Solving for the biaxial strain in its plane at which ZrSnSe4 (single layer) reaches a target mean nearest-neighbour distance

The question is at which biaxial strain in its plane the mean nearest-neighbour distance of ZrSnSe4 (single layer) reaches 2.7027 Å. A tolerance of 0.0007 Å is allowed. Calculations with r2SCAN in VASP answer it. The available settings are -1, -0.5, 0, +0.5 and +1 %. No others can be used.

The first run is at -1 %. It gives 2.6887 Å. The value so far is too low. We know that stretching a crystal usually moves its atoms apart. The next setting is therefore 0 %. It gives 2.6956 Å. The linear estimate from the last two runs is about +1.03 %. We run the nearest setting, +1 %. The result is 2.7028 Å. The target of 2.7027 Å is met within the tolerance. The search stops here.